# Finding the strain along [100] under uniaxial stress that gives W4Te7Se (Pm) a chosen density

My aim was to find the strain along [100] under uniaxial stress for which the density of W4Te7Se (Pm) comes to 9.27 g/cm³ with an accuracy of 0.01 g/cm³. I did this with r2SCAN+rVV10 in VASP 6.6.1. I could only run the calculations at 0, +0.8, +1.6 and +2.4 %.

I started at +2.4 % and got 9.23 g/cm³. The value so far was too low. Since stretching a crystal usually lowers its density, I moved to +1.6 %, which gave 9.27 g/cm³. Because this result is within the tolerance of the target, I did not need any further runs.